Search over biaxial strain in the (111) plane for the target density of MnHg (CsCl type)

The goal is the biaxial strain in the (111) plane that brings the density of MnHg (CsCl type) to 11.727 g/cm³, with a tolerance of 0.050 g/cm³. The runs use PBE in VASP 6.6.1. Only the settings -3, -1.5, 0, +1.5 and +3 % are available for runs.

A first run at -3 % returns 12.182 g/cm³. Because stretching a crystal usually lowers its density, a result that is too high points to 0 % as the next setting. That run gives 11.710 g/cm³. This value falls within the tolerance, and the search concludes.